Using PBE in VASP 6.6.1, we seek the strain along [001] under uniaxial stress for which the transverse strain of FeCoNi2 (P4mm) comes to -0.36 %, allowing a tolerance of 0.07 %. Runs were possible at -2, -1, +1 and +2 % and at no other settings, which limits the question to these points.

We begin at -1 %, which yields 0.35 %. The value so far was too high. Because a crystal that is stretched in one direction usually shrinks across it, the next run used +2 %, which gave -0.66 %.

A straight line through the last two runs reaches the target at about +1.1 %. The nearest available setting is +1 %, which gives -0.34 %. That is close enough to the target of -0.36 %, and the search is complete after three runs.